The question addressed was at which thickness of a film with (0001) faces the electron affinity of SiO2 (P3_221) attains 4.121 eV, within 0.007 eV. It was answered by r2SCAN calculations performed with GPAW. For this search, computations are limited to the settings 7.3, 9.1, 10.9 and 12.7 Å.

The first run, at 10.9 Å, gave 4.139 eV. With the value above the target and only one run available, a second point was required. At 9.1 Å, 4.185 eV was obtained. Since the change moved the result away from the target, the setting was taken to the other side, to 12.7 Å. It yielded 4.121 eV. This lies within the tolerance, and the search is ended.

The complete sequence of runs is given in the following table.

| thickness (Å) | electron affinity (eV) |
|---|---|
| 10.9 | 4.139 |
| 9.1 | 4.185 |
| 12.7 | 4.121 |